**Picking one of the crystals that contain titanium by its density of states near the Fermi level**

The aim is to find, among 10 crystals that contain titanium, one with a density of states near the Fermi level of 0.68 states/eV per atom, to within 0.02 states/eV per atom. Candidates are calculated one after another with PBEsol, using GPAW.

Earlier calculations give the following values of mean nearest-neighbour distance for the candidates.

| candidate | mean nearest-neighbour distance (Å) |
|---|---|
| ZrTiC2 (I4_1/amd) | 2.20 |
| TiNiPtRu (P4mm) | 2.57 |
| Ti4ZnSiC2 (P-6m2) | 2.26 |
| Ti3Ir3Si2Ge (P-62m) | 2.49 |
| TiTaNbN3 (Imm2) | 2.13 |
| TiO (rock salt) | 2.12 |
| TiGaNi (P-62m) | 2.48 |
| TiWSiGe (Pmm2) | 2.61 |
| Ti3Ru5 (Im-3m) | 2.63 |
| Ti2VSi3 (Amm2) | 2.58 |

Among crystals that contain titanium, a larger mean nearest-neighbour distance has mostly gone with a higher density of states near the Fermi level in earlier results. The search uses this to pick candidates.

Candidate 1 is TiGaNi. The calculation gives 0.65 states/eV per atom.

Since the value lies below the target, we take Ti3Ir3Si2Ge, whose mean nearest-neighbour distance is larger at 2.49 Å. Its result is 0.67 states/eV per atom.

The result is within the tolerance. This is the crystal we were searching for.